We seek, among 9 crystals that contain indium, one with a band gap of 1.904 eV (tolerance 0.090 eV). Candidates are calculated one by one with HSE06@PBE in GPAW 26.7.0. Before these calculations, the structures were relaxed with PBEsol.

The candidates are listed below with their mean atomic mass, which is known beforehand.

| candidate | structure | mean atomic mass (u) |
|---|---|---|
| Y2Al3GaIn2O12 | R3 | 37.5 |
| TaInGe2O6 | P4/mmm | 53.7 |
| GaInAg2S4 | I-4 | 66.1 |
| In2Te3 | P6_1 | 122.5 |
| YInN2 | P-3m1 | 57.9 |
| In2BN3 | Cmc2_1 | 47.1 |
| AlIn3As4 | Pm | 83.9 |
| Al7InN8 | P4/mmm | 26.0 |
| GaInP2 | Aem2 | 61.6 |

We are guided by earlier results for crystals that contain indium: where the mean atomic mass is higher, the band gap is mostly smaller. Candidate 1 is GaInAg2S4, with a band gap of 1.746 eV. Too low, so GaInP2 is tried next, with its lower mean atomic mass of 61.6 u. Result: 1.926 eV. That matches the target within the tolerance, and the search is complete after two runs.